**Selection from crystals of space group C2/m by minimum direct gap**

Calculations with r2SCAN+rVV10 in the unnamed code were performed for one candidate at a time, to identify which of 15 crystals of space group C2/m has a minimum direct gap of 0.58 eV within 0.10 eV.

Each candidate is listed below with its mean atomic mass, which was available before the search.

| candidate | mean atomic mass (u) |
|---|---|
| AlWO4 | 45.8 |
| AlIn6N7 | 58.1 |
| As2Te3 | 106.5 |
| Mg4HfTiO8 | 32.3 |
| Sc6BN7 | 27.0 |
| PbSbS2Br | 94.6 |
| In2Ge2O7 | 44.3 |
| HfSn3O8 | 55.2 |
| As2S3 | 49.2 |
| Pb7SeS6 | 123.0 |
| HfPt3Se8 | 116.3 |
| ZrSeS | 67.4 |
| As2Se3 | 77.4 |
| Sr2SiN2Cl2 | 43.2 |
| NbGaO4 | 37.8 |

Within crystals of space group C2/m, earlier results link a higher mean atomic mass to a smaller minimum direct gap in most cases. The candidates were chosen on this basis.

Starting with AlIn6N7, the minimum direct gap comes out as 1.60 eV. To lower the result, a candidate with a higher mean atomic mass was selected: As2Se3, with 77.4 u. It gives 0.82 eV. The linear estimate from the last two results is a mean atomic mass of about 83.3 u. The closest remaining candidate is PbSbS2Br, with 94.6 u, and it yields 1.63 eV. Contrary to the expected trend, the result for PbSbS2Br is further from the target. The mean atomic mass is therefore not all that counts. Further candidates were calculated. To lower the result, a candidate with a higher mean atomic mass was selected: Pb7SeS6, with 123.0 u. It gives 0.58 eV. With this result within the tolerance, the search is complete. It required four runs.